Worked example: the biaxial strain in the (100) plane at which Si8GeC7 (Pm) reaches a given volume per atom

At what biaxial strain in the (100) plane does the volume per atom of Si8GeC7 (Pm) reach 11.36 Å³, to within 0.03 Å³? We answer this with calculations using PBE in CP2K. It should be borne in mind that the computations are limited to -1, 0, +1 and +2 %.

Starting at 0 %, the result is 11.52 Å³.

As the current value is too high and stretching a crystal usually gives it more volume, the search moves to -1 %. This gives 11.35 Å³. This is within the tolerance, so the search stops here.